The aim here is to find the pressure at which the mean nearest-neighbour distance of La2O3 (P-3m1) reaches 2.4146 Å, within 0.0020 Å. Calculations with PBEsol in Quantum ESPRESSO provide the answer. Because runs can only be performed at 0, 2, 4, 6 and 8 GPa, the question comes down to choosing among these settings.

The search begins at 0 GPa, where the result is 2.4209 Å.

So far the result is too high. Physics offers a guide here: pressure usually brings the atoms closer together. Following that hint, the next run uses 2 GPa and yields 2.4112 Å.

No available setting delivers the target of 2.4146 Å within the tolerance. It lies between the results of the neighbouring settings 0 GPa and 2 GPa, of which 2 GPa is closer at 2.4112 Å. Drawing a straight line between those two results suggests the target would be met at around 1.3 GPa.